The goal is the biaxial strain in the (001) plane that brings the mean nearest-neighbour distance of Ti2NbN3 (C2/m) to 2.1038 Å, within 0.0010 Å. We calculate with MACE-MPA-0 in MACE. Runs exist only at the following settings: -3, -2, -1 and 0 %.

The search begins at 0 %, which gives 2.1169 Å.

So far the result is too high. Because stretching a crystal usually moves its atoms apart, the next run uses −1 % and obtains 2.1100 Å.

From a linear estimate through the last two points, the target lies near −1.9 %. We take −2 %, the nearest setting, and get 2.1033 Å.

The target, 2.1038 Å, is reached within the tolerance, and the search stops.